The question is which share of Al replaced by Ga brings the density of AlH3 (Fd-3m) to 2.12 g/cm³, within 0.07 g/cm³. It is answered by PBEsol calculations carried out with ABINIT 10.8.3. Runs are available at 0, 25, 50, 75 and 100 % and at no intermediate or further settings.

At 100 %, the first calculation gives 2.47 g/cm³.
With the first run at the edge of the range giving too high a value, the search could only move in one direction. 75 % was therefore used next and gave 2.13 g/cm³.
This is sufficiently close to the target of 2.12 g/cm³, so the search ends after two runs.